Screening crystals that contain yttrium by maximum zone-centre phonon frequency without LO shift

Using MACE-MPA-0 in MACE 0.3.16, I calculate the maximum zone-centre phonon frequency without LO shift of 8 crystals that contain yttrium one at a time until one gives 576.6 cm⁻¹ within 20.0 cm⁻¹. The table gives the bulk modulus of each candidate, taken from earlier calculations.

\begin{tabular}{lrr}
\hline
candidate & structure & bulk modulus (GPa) \\
\hline
YScGa2O6 & R3 & 162 \\
LaYCO & R3m & 130 \\
Y3InN & Pm-3m & 84 \\
YScO3 & R-3 & 150 \\
Y4Bi3Sb & Pm-3m & 53 \\
Li2CeYSe4 & C2/m & 29 \\
Y2GaInN4 & Pm & 100 \\
Y2ScTaO7 & Cmmm & 152 \\
\hline
\end{tabular}

In earlier results for crystals that contain yttrium, the maximum zone-centre phonon frequency without LO shift mostly rises with the bulk modulus, so a higher bulk modulus points to a higher maximum zone-centre phonon frequency without LO shift. I picked candidates on that basis.

Y3InN comes first, and its maximum zone-centre phonon frequency without LO shift is 300.4 cm⁻¹. Since the value is below the target, I choose YScO3, whose bulk modulus is higher at 150 GPa. Its result is 583.3 cm⁻¹. This is the crystal I was looking for.